Suppose we need the lattice parameter a of InP (zinc blende) to be 6.04 Å, to within 0.01 Å. At which share of P replaced by As does that happen? Calculations with PBEsol in VASP 6.6.1 can tell us. You cannot pick any value you like here. Runs are possible at 0, 25, 50, 75 and 100 %, and at no other settings.

Our first try is at 100 %, and it gives 6.09 Å. At this point the search has one direction open: the first run used an end setting and its value was too high. So 50 % is next, and it gives 5.98 Å. A straight line through the last two runs reaches the target at about 77 %. The nearest available setting is 75 %, which gives 6.04 Å. This result is close enough to the target of 6.04 Å, and the search stops here after three runs.